The target is a mean nearest-neighbour distance of 2.4608 Å for MgGeP2 (I-42d), with a tolerance of 0.0050 Å. The share of P replaced by As is varied between runs, each calculated with LDA in CP2K. At settings other than 0, 25, 50, 75 and 100 %, no runs could be done.

At 25 %, the first calculation yields 2.3720 Å. This value is too low. Since a single run does not indicate in which direction to proceed, a second run is made at 75 %. It gives 2.4057 Å.

The direction was correct, the step too small. Continuing to 100 % gives 2.4590 Å. Since this value satisfies the tolerance, the search terminates after three runs.